## Matching the minimum optical phonon frequency to a target across crystals that contain palladium

One of 12 crystals that contain palladium is wanted whose minimum optical phonon frequency is 44 cm⁻¹ within 2 cm⁻¹. The minimum optical phonon frequency comes from PET-OMat-S runs in UPET 0.3.1, one crystal per run.

For every candidate, the bulk modulus is already available from previous calculations and is listed below.

| candidate | structure | bulk modulus (GPa) |
|---|---|---|
| NiPdGe2 | P2_1/m | 124 |
| NiPd2RuSi8 | Cm | 137 |
| Pd4Si3Ge | Pm | 137 |
| AlNiPdBi | Pmn2_1 | 103 |
| Pd4Pt2SiGe2 | Pm | 163 |
| Fe2Pd9Pt | P4/mmm | 150 |
| CoPdSi | P-62m | 189 |
| PdPt3Ge4 | Pm | 137 |
| Pd3Pt5 | I4/mmm | 214 |
| Co3PdSi4 | R3 | 199 |
| Mg2Pd | P6_222 | 65 |
| Co3Pd3Pt2 | P4mm | 171 |

Among crystals that contain palladium, a higher bulk modulus has mostly gone with a higher minimum optical phonon frequency in earlier results, and the search uses this.

First run: AlNiPdBi, giving 63 cm⁻¹.

The result is above the target. We move to a lower bulk modulus and take Mg2Pd (65 GPa), which gives 44 cm⁻¹.

That is the crystal sought. Search complete after two runs.